To find the biaxial strain in the (10-10) plane that brings the volume per atom of Al3Ga3SbAs5 (P3m1) to 25.8 Å³, within a tolerance of 0.1 Å³, a sequence of PBE calculations was run with VASP 6.6.1. In practice this question can only be addressed at -3, -1.5, 0, +1.5 and +3 %, since these are the only settings at which runs are possible.

Starting at 0 %, one obtains 24.7 Å³.

The result so far was too low, and since stretching a crystal usually gives it more volume, the next run used +3 %, which gave 25.8 Å³.

The search is complete after two runs: +3 % gives 25.8 Å³, which meets the target.